The aim here is to find the pressure at which W3MoSe8 (Pmm2) has a volume per atom of 19.3 Å³, to within 0.1 Å³, using SevenNet-l3i5+D3(BJ) in SevenNet 0.13.0. The choice is restricted to the settings 0, 1.5, 3 and 6 GPa, since runs are possible at these values only.

A first calculation at 0 GPa yields 20.0 Å³. It is well established that pressure lowers the volume per atom. With the current value too high, the sensible next choice is 3 GPa, and it yields 18.9 Å³. A linear estimate through the two most recent results points to about 1.9 GPa. At 1.5 GPa, the nearest setting available, we get 19.4 Å³. This is close enough to the target of 19.3 Å³, within the tolerance, and the search ends after three runs.